We look among 9 crystals with the rock-salt structure that contain silicon for one with a volume per atom of 17.425 Å³, within 0.200 Å³. The volume per atom is calculated with r2SCAN in VASP, one candidate after another. The table below gives the mean atomic mass of each candidate, which is known beforehand.

```
candidate  mean atomic mass (u)
TiSi                      37.98
NiSi                      43.39
PdSi                      67.25
SiSn                      73.40
VSi                       39.51
GaSi                      48.90
SiC                       20.05
SiGe                      50.36
TaSi                     104.52
```

For crystals with the rock-salt structure that contain silicon, earlier results indicate that the volume per atom is mostly larger where the mean atomic mass is higher. The choice of candidates follows this trend.

The search opens with TiSi, which gives 16.468 Å³.

Too low. Following the rule of thumb, we move to a higher mean atomic mass and calculate NiSi (43.39 u), which gives 13.012 Å³.

Here the rule of thumb fails, since NiSi lies further from the target than before. Other factors besides the mean atomic mass play a part, and the search continues. Since the value is too low, we choose SiSn, which has a higher mean atomic mass of 73.40 u. The calculation yields 22.152 Å³.

A straight line through the last two results puts the target at a mean atomic mass of about 57.88 u. Of the candidates left, SiGe comes nearest, at 50.36 u, and it gives 17.603 Å³.

The result agrees with the target within the tolerance, so the search ends with this crystal.